We look for a crystal with a maximum zone-centre phonon frequency without LO shift of 167.36 cm⁻¹, within 9.00 cm⁻¹, among 8 crystals of four elements. Each candidate is calculated separately with PET-OMat-S+D3(BJ), using UPET.

Earlier calculations provide the volume per atom for every candidate. These values are collected in the following table.

| candidate | structure | volume per atom (Å³) |
|---|---|---|
| Mg2In2Te2Se3 | P-3m1 | 27.70 |
| Ta2NbVO10 | Pmm2 | 12.31 |
| Ga3InTeSe3 | P3m1 | 27.00 |
| AlGa2SbAs2 | P3m1 | 24.99 |
| Sb4Te4SeS | Pm | 29.44 |
| MgZn2Cd3S6 | P3m1 | 22.71 |
| BiSbTe2Se | P2/m | 30.72 |
| InBi2SbTe6 | Cm | 32.35 |

Previous work on crystals of four elements indicates that a larger volume per atom usually accompanies a lower maximum zone-centre phonon frequency without LO shift. This relation helps decide which candidate to try next.

1. The first candidate is MgZn2Cd3S6, and its maximum zone-centre phonon frequency without LO shift comes out as 386.04 cm⁻¹.
2. The value is above the target. The next candidate therefore has a larger volume per atom: Sb4Te4SeS, at 29.44 Å³, gives 205.41 cm⁻¹.
3. Joining the last two results with a straight line points to a volume per atom of about 30.86 Å³. Among those still untried, BiSbTe2Se (30.72 Å³) is nearest, and its result is 166.56 cm⁻¹.

Its result matches the target of 167.36 cm⁻¹ within the tolerance, so the search stops after three runs with this crystal.